Looking among crystals that contain molybdenum for one with the wanted formation energy

The question here is which of 10 crystals that contain molybdenum has a formation energy of -0.7246 eV/atom, within 0.0200 eV/atom. The formation energy is calculated with PBE+D3(BJ) in VASP 6.6.1, one candidate at a time.

The table below lists the mean nearest-neighbour distance for each candidate, taken from earlier calculations.

```
candidate          mean nearest-neighbour distance (Å)
Ta2NbMoSe8 (Imm2)                                 2.57
WMo2Se3S3 (Cm)                                    2.44
TaReMo2S8 (Imm2)                                  2.40
Mo4TeSe7 (Pm)                                     2.54
TiMo3S8 (P-6m2)                                   2.40
W2Mo2Se3S5 (Pm)                                   2.43
Mo4Se5S3 (P3m1)                                   2.48
TiMoTe2Se2 (Pm)                                   2.60
TaMo2SeS5 (Cm)                                    2.42
MoTeSe (Cm)                                       2.59
```

In earlier results for crystals that contain molybdenum, the ones with a larger mean nearest-neighbour distance were mostly also the ones with a higher formation energy, and that guided the order of the search. The first calculation, for TaReMo2S8, gave -1.0068 eV/atom. That is too low, so the next candidate has a larger mean nearest-neighbour distance: Mo4TeSe7, with 2.54 Å. It gave -0.6196 eV/atom. A linear estimate from the last two results points to a mean nearest-neighbour distance of about 2.50 Å. I took Mo4Se5S3, the nearest of those left with 2.48 Å, and got -0.7916 eV/atom. To answer your question: we did not find a match. The rule guiding the search, together with what we have computed, puts the mean nearest-neighbour distance of the wanted crystal somewhere from 2.48 Å to 2.54 Å. None of the candidates we have not yet tried lies in that window. The nearest result was that of Mo4Se5S3, with -0.7916 eV/atom.